A search over the biaxial strain in the (0001) plane for a target elastic constant C13 of BN (P-6m2)

The question is this. At which biaxial strain in the (0001) plane does the elastic constant C13 of BN (P-6m2) reach 5.3 GPa, within 0.9 GPa? Calculations with rev-vdW-DF2 in Quantum ESPRESSO 7.5 will answer it. Only the settings -3, -2, -1 and 0 % can be computed. Values between them are not available.

At 0 %, the starting point, the value is -0.5 GPa. The value from the first run is too low. That run used the outermost setting, so nothing lies further in that direction. We therefore turn to -2 %, and obtain 10.8 GPa.

A straight line through the two latest results suggests about -1.0 %. Since -1 % is the nearest setting, we run there. It gives 4.9 GPa. That value falls within the tolerance, and the search stops here.